Searching crystals of three elements for a target formation energy

The target is a formation energy of -0.902 eV/atom, with a tolerance of 0.090 eV/atom. There are 13 crystals of three elements to choose from. Each formation energy comes from a PBE+D3(BJ)-ATM calculation in the unnamed code.

Earlier calculations give the volume per atom for every candidate. They are listed here.

| candidate | structure | volume per atom (Å³) |
|---|---|---|
| ZrNbO4 | P4/mmm | 10.63 |
| GaPO4 | I-4 | 14.80 |
| AlPO4 | I-4 | 15.13 |
| ZrHfO4 | P4/mmm | 10.95 |
| ScInN2 | P4/mmm | 12.05 |
| TiWO4 | Cmmm | 10.90 |
| NaLiTe2 | P3m1 | 27.36 |
| NaLiO2 | P3m1 | 10.35 |
| BPO4 | I-4 | 10.63 |
| ZrSiO4 | P4/mmm | 9.60 |
| NaLiS2 | P3m1 | 18.60 |
| In2SeS | P-3m1 | 28.06 |
| TiWO4 | P-42_1m | 10.96 |

For crystals of three elements, earlier data link volume per atom and formation energy. A larger volume per atom mostly comes with a higher formation energy. The search follows this link.

Candidate one is NaLiO2. Its calculated formation energy is -1.242 eV/atom. The value falls short of the target. The search moves to a larger volume per atom. TiWO4 (P-42_1m) has 10.96 Å³ and gives -2.428 eV/atom. This goes against the rule of thumb. TiWO4 (P-42_1m) moved the result away from the target. Factors other than the volume per atom play a part. Being below the target, the result points toward a larger volume per atom, so we calculate NaLiTe2 (27.36 Å³) and find -0.668 eV/atom. This lies above the target. Next is NaLiS2, whose volume per atom is smaller, at 18.60 Å³. Its result is -0.983 eV/atom. This crystal is the one that was searched for.